Which biaxial strain in the (001) plane gives SiO2 (rutile) the wanted static permittivity

This search looks for the biaxial strain in the (001) plane that gives SiO2 (rutile) a static permittivity of 10.75, within 0.08. Each run is a calculation with PBE in VASP 6.6.1. The calculations could be run only at -3.6, -2.4, -1.2 and 0 %.

We start at 0 %. The result is 11.54. Starting at one end of the range gave a value above the target. The search can now only go in one direction. It continues with -2.4 %. The result there is 10.24. A linear estimate from the last two runs puts the target near -1.5 %. We run at -1.2 %, the nearest setting. The result is 10.75. This meets the target closely enough, and the search ends.